Among 12 crystals of space group R3m, we look for a band gap of 1.307 eV within 0.200 eV, computing each candidate with HSE06@PBE in GPAW. A relaxation with PBE+D3(BJ) precedes these calculations and fixes the structures.

The mean atomic mass is already known for every candidate. The table lists it:

| candidate | mean atomic mass (u) |
|---|---|
| TaNbMo2O11 | 42.78 |
| RbNaBr2O8 | 33.02 |
| ZnSiN2 | 30.37 |
| RbLiBr2O8 | 31.68 |
| LiInPI | 69.91 |
| RbKBr2O8 | 34.36 |
| Sb2TeS2 | 87.05 |
| ZnSnTeSe | 97.67 |
| In2PI | 96.88 |
| InSbSe3 | 94.70 |
| AlBiO3 | 56.79 |
| BiSbS3 | 85.38 |

Among crystals of space group R3m, a higher mean atomic mass has mostly gone together with a smaller band gap in earlier results, and the search makes use of this. We start with RbKBr2O8. The calculation gives 4.949 eV. This is too high, so we take a crystal with a higher mean atomic mass next: Sb2TeS2, whose mean atomic mass is 87.05 u. It gives 0.743 eV. Drawing a straight line through the last two results, we expect the target at a mean atomic mass of about 79.98 u. The nearest candidate left is BiSbS3 (85.38 u), which yields 0.814 eV. To raise the result, we pick AlBiO3, whose mean atomic mass is lower at 56.79 u. The calculation gives 3.948 eV. The result lies above the target. We move to a higher mean atomic mass and choose LiInPI (69.91 u), which yields 1.210 eV. The value meets the target of 1.307 eV within the tolerance, so this crystal is the one we want.